At which strain along the line at right angles to a shortest lattice vector under uniaxial stress does the maximum atomic spin moment of NiO (single layer) reach 0.873 μB, within 0.003 μB? We answer this with PBEsol calculations in GPAW 26.7.0. The calculations are limited to a fixed set of settings, namely -2.4, -1.2, 0, +1.2 and +2.4 %.

The first run, at -1.2 %, gives 0.832 μB. This is too low, and a single run does not show which way to go, so a second run follows at +1.2 %. It gives 0.872 μB. That is within the tolerance, so the search stops here.